**Which of the crystals of space group Cccm comes closest to the wanted band gap**

Which of 10 crystals of space group Cccm has a band gap of 1.0 eV, within 0.1 eV? To find out, we calculate the band gap for one candidate after another with PBEsol in VASP. The table below collects the volume per atom for every candidate, taken from earlier calculations.

```
candidate  volume per atom (Å³)
Sc2GeTe4                   28.1
SrGa2Se4                   26.1
Zr2HfTiN4                  11.1
BeS2                       20.6
HfFeNiSi2                  13.2
CuS                        17.5
HfNiIrSi2                  14.2
Ga2PbTe4                   30.9
Al4NiAu                    15.3
YSc2AlN4                   11.4
```

Since earlier results for crystals of space group Cccm show that those with a larger volume per atom mostly have a larger band gap, we let the volume per atom guide which candidate comes next. The search begins with HfFeNiSi2, at 0.0 eV. Because the result is too low, we choose SrGa2Se4 next, whose volume per atom of 26.1 Å³ is larger. Its value is 1.7 eV. A linear estimate based on the last two results points to a volume per atom of about 20.8 Å³. Among the candidates still open, BeS2 (20.6 Å³) is nearest, giving 1.1 eV. This crystal therefore fulfils the search, which ends after three runs.